### A search of crystals of three elements by formation energy

Among 12 crystals of three elements, I searched for one with a formation energy of −1.837 eV/atom, within 0.100 eV/atom. The calculations used PBEsol in the unnamed code, one candidate per run. This table lists the known mean atomic mass of every candidate.

```
candidate  structure  mean atomic mass (u)
VW2Ge6          C2/m                    95
ZrTi3N4         Pmmm                    36
Cd2SeS          P3m1                    84
Cs5AgTe3       P-62m                   128
Ti5V3O16          P1                    27
AgIrSi2       Pmn2_1                    89
Zr2SiN3        P-3m1                    42
SrLiO2        P4/mmm                    32
IrRuSi2       P4/mmm                    87
ScGaO3           R-3                    33
AlAgSe2           Pm                    73
Nb2Fe3Mo        R-3m                    75
```

The choice was guided by earlier results for crystals of three elements. In those, a higher mean atomic mass mostly came with a higher formation energy.

Zr2SiN3 came first. Its formation energy is −1.222 eV/atom. Too high, so I picked Ti5V3O16, whose mean atomic mass is lower at 27 u. Its result is −2.844 eV/atom. A straight line through the last two results puts the target at a mean atomic mass of about 36 u. ZrTi3N4 comes nearest among those left, at 36 u. It gives −1.875 eV/atom. That settles it, after three runs in total.